PBEsol calculations in SIESTA are used to find, among 15 crystals of three elements, one with a minimum direct gap of 1.07 eV. A result within 0.20 eV counts as a match. Candidates are calculated one by one. Structures were relaxed beforehand with LDA.

The mean atomic mass of each candidate is already known and listed below.

\begin{tabular}{lrr}
\hline
candidate & structure & mean atomic mass (u) \\
\hline
Zn3SnO4 & C2/m & 47.36 \\
Zn5TeSe4 & R3m & 77.04 \\
AlGa4As5 & Cm & 68.05 \\
Al3BAs4 & R3m & 48.93 \\
AlB5N6 & Cm & 13.76 \\
ZrTiO4 & Pc & 33.85 \\
Zr3GeO8 & Pmm2 & 39.52 \\
Pb4Te3Se & R-3m & 161.32 \\
GaIn5N6 & P31m & 60.66 \\
LaNbO4 & P-4m2 & 49.30 \\
Pb2SeS & C2/m & 131.36 \\
LiNbO3 & R-3 & 29.57 \\
Zr3HfO8 & Pmm2 & 48.35 \\
HfSi7C8 & P3m1 & 29.45 \\
Si2GeN4 & P2\_1/m & 26.40 \\
\hline
\end{tabular}

For crystals of three elements, the minimum direct gap mostly falls as the mean atomic mass rises. Earlier results show this. The choice of the next candidate follows it.

Starting with Zr3HfO8 gives 4.15 eV. Above the target. The search turns to Pb2SeS, whose mean atomic mass is 131.36 u, a higher value. Its result is 0.18 eV. Below the target. The search turns to Zn5TeSe4, whose mean atomic mass is 77.04 u, a lower value. Its result is 0.73 eV. Too low. AlGa4As5 is chosen next for its lower mean atomic mass of 68.05 u. The result is 0.98 eV. This crystal is the match. The search took four runs.